A search through crystals of space group Pmc2_1 for a given minimum direct gap

This search aims to find which of 8 crystals of space group Pmc2_1 reaches a minimum direct gap of 1.014 eV, to within 0.040 eV. The calculations use LDA in GPAW 26.7.0, one crystal after another. These calculations started from structures already relaxed with rev-vdW-DF2. For every candidate, the mean atomic mass is known in advance and given in the following table.

```
candidate  mean atomic mass (u)
WMoTe3S                  115.77
GeSnSeS                   75.59
WMoO6                     46.97
TiWO5                     44.53
GeSnTeSe                  99.48
Sn2SeS                    87.11
HfWO5                     63.19
WCl2O2                    57.35
```

In earlier calculations on crystals of space group Pmc2_1, a higher mean atomic mass has mostly been accompanied by a smaller minimum direct gap, which gives the search a sensible direction.

The first candidate is WMoO6, and its minimum direct gap comes out at 2.235 eV. Since the value is above the target, the search moves to a crystal with a higher mean atomic mass, namely GeSnTeSe (99.48 u), which gives 0.613 eV. Drawing a straight line through the two latest results suggests a mean atomic mass of roughly 86.50 u. The nearest remaining candidate is Sn2SeS, at 87.11 u, which yields 0.758 eV. Joining the last two results with a straight line points to a mean atomic mass of about 65.27 u. Among those still untried, HfWO5 (63.19 u) is nearest, and its result is 0.986 eV. This is within the tolerance of the target value, so this crystal is the answer.